Control of maximum zone-centre phonon frequency without LO shift in Cu2O (Pn-3m) by strain along [111] under uniaxial stress

We seek the strain along [111] under uniaxial stress for which the calculated maximum zone-centre phonon frequency without LO shift of Cu2O (Pn-3m) equals 667 cm⁻¹ within 1 cm⁻¹. All runs use PBEsol in GPAW. Only the settings 0, +1, +2 and +3 % can be computed.

Starting at 0 %, the calculation gives 659 cm⁻¹. An extreme setting was used first, and the value it produced is below the target. Because no setting lies further out, the search proceeds inward to +1 %, which gives 663 cm⁻¹. A straight line through the last two runs reaches the target at about +2.0 %. The nearest available setting is +2 %, which gives 667 cm⁻¹. This meets the target of 667 cm⁻¹ within the tolerance. The search is complete.